## Screening films with (0001) faces that contain lead for a target density of states near the Fermi level

We looked for a crystal with a density of states near the Fermi level of 0.62 states/eV per atom, give or take 0.03 states/eV per atom, among 9 films with (0001) faces that contain lead. Candidates were calculated one by one with PBEsol in VASP.

The mean nearest-neighbour distance of every candidate is already known from earlier calculations:

```
candidate      crystal structure                     film  mean nearest-neighbour distance (Å)
Ti3Pb(0001)             P6_3/mmc                    4.7 Å                                 2.74
Pb3Sb2(0001)                   –  15 Å, Sb at the surface                                 3.31
Ge2Pb3(0001)                   –  15 Å, Ge at the surface                                 3.12
Ti6InPb(0001)                  –  10 Å, In at the surface                                 2.78
WPb2(0001)                P6_222                    7.6 Å                                 2.88
Pb(0001)                     hcp                   17.9 Å                                 3.42
Ti6AlPb(0001)                  –  10 Å, Al at the surface                                 2.75
Ti6SnPb(0001)                  –  10 Å, Sn at the surface                                 2.78
Sn2Pb3(0001)                   –  15 Å, Sn at the surface                                 3.34
```

The choice is guided by earlier results for films with (0001) faces that contain lead, where the density of states near the Fermi level is mostly lower when the mean nearest-neighbour distance is larger.

1. A first calculation for Pb(0001) gives a density of states near the Fermi level of 0.50 states/eV per atom.
2. Too low. We move to a smaller mean nearest-neighbour distance and try Sn2Pb3(0001) (3.34 Å), which gives 0.64 states/eV per atom.

That matches the target of 0.62 states/eV per atom, so the search ends here.